Selecting from crystals that contain platinum by volume per atom

This brief records a search among 14 crystals that contain platinum for a volume per atom of 27.1 Å³ (tolerance 0.4 Å³). Each candidate is calculated in turn with UPET at the PET-OMat-S level. Each candidate is listed below together with its known mean atomic mass.

| candidate | structure | mean atomic mass (u) |
|---|---|---|
| MnCoNi3Pt3 | P-4m2 | 109 |
| Ni4Pt4Si5Ge3 | Pm | 86 |
| FeNi2Pt | Pmmm | 92 |
| Co2NiPt5 | I4/mmm | 144 |
| CuPtMo2 | P4mm | 113 |
| CePtBi | half-Heusler | 181 |
| Pt6Si2Ge | P-62m | 144 |
| Ni3PtW | Cm | 111 |
| Pt4GeTe5 | R-3m | 149 |
| Pt6GeSn | P4/mmm | 170 |
| Cu3Ag3Pt | Cmcm | 101 |
| InAuPdPt | Pmm2 | 153 |
| Al12Cu3Pt | Im-3m | 44 |
| Mn5Ni4Pt3 | Pm | 91 |

Earlier results for crystals that contain platinum show that those with a higher mean atomic mass mostly also have a larger volume per atom. This relation guides the choice of the next candidate.

Pt6Si2Ge is calculated first. Its volume per atom is 15.3 Å³.

Being too low, the last result points to a higher mean atomic mass. CePtBi, with 181 u, is calculated next and gives 27.0 Å³.

With this result inside the tolerance, the crystal is identified and the search stops.